Here is how I found the share of Si replaced by Ge at which SiO2 (P6_3/mmc) has a formation energy of -1.805 eV/atom, to within 0.070 eV/atom. All runs were done with PBEsol in Quantum ESPRESSO. Runs are possible only at 0, 25, 50, 75 and 100 %, so that is the set of settings to choose from.

My starting point was 0 %, and the result there was -2.850 eV/atom. Since the starting run sat at the extreme end of the range and its result was already too low, the search could only move the other way. I tried 25 % next and got -2.505 eV/atom. On a straight line through the previous two points the target falls at about 76 %. Taking the nearest setting, 75 %, gave -1.836 eV/atom. Since this lies within the tolerance, the search was complete after three runs.